Among 14 crystals that contain lanthanum I want to find one with a band gap of 1.7 eV, within 0.2 eV. The band gap is computed with mBEEF in VASP for one candidate after another. I start from the formation energy of the candidates, which is known from earlier calculations:

```
candidate         structure  formation energy (eV/atom)
La3ScO                Pm-3m                       -1.24
La2MgHfO6                R3                       -3.67
La3YO                 Pm-3m                       -1.24
LaYTi2O6             P4/mmm                       -3.33
LaYAl2O6             P4/mmm                       -3.56
LaGaO3     cubic perovskite                       -2.90
La3GaO                Pm-3m                       -1.49
LaYIn2O6             P4/mmm                       -2.31
LaYSe3                 Pnma                       -2.17
LaInSe3                Pnma                       -1.34
LaScSe3                Pnma                       -2.06
LaYSc2O6             P4/mmm                       -3.48
La3InO                Pm-3m                       -1.58
LaLu2YO6             P4/mmm                       -3.22
```

For crystals that contain lanthanum, I know from earlier results that the band gap mostly falls as the formation energy rises. Where I need a smaller band gap, I pick a candidate whose formation energy is higher.

The first candidate is LaGaO3. It gives 4.1 eV. That is too high, so I turn to a crystal with a higher formation energy: La3InO, at -1.58 eV/atom. It gives 0.0 eV. A linear estimate from the last two runs gives a formation energy of about -2.13 eV/atom. The closest candidate still available is LaYSe3, at -2.17 eV/atom, and it comes out at 2.4 eV. From a linear estimate based on the last two results, the target should lie near a formation energy of -2.00 eV/atom. The closest remaining candidate is LaScSe3 (-2.06 eV/atom). It gives 1.8 eV. With 1.8 eV, LaScSe3 meets the target. I needed four runs to get there.